# Finding the share of Ti replaced by Sn that gives TiO2 (I4_1/amd) a target lattice parameter c

The search looks for the share of Ti replaced by Sn that brings the lattice parameter c of TiO2 (I4_1/amd) to 9.529 Å within 0.030 Å, using r2SCAN+D3(BJ)-ATM calculations in the unnamed plane-wave code. Calculations can be run at 0, 25, 50, 75 and 100 % and at no other settings.

A first run at 25 % yields 9.888 Å. The result lies above the target, and a single run gives no direction. The run at 50 % gives 10.171 Å. The last step went the wrong way, so the next run is at 0 %, on the other side. It gives 9.547 Å. With this result inside the tolerance, the search for 9.529 Å is complete.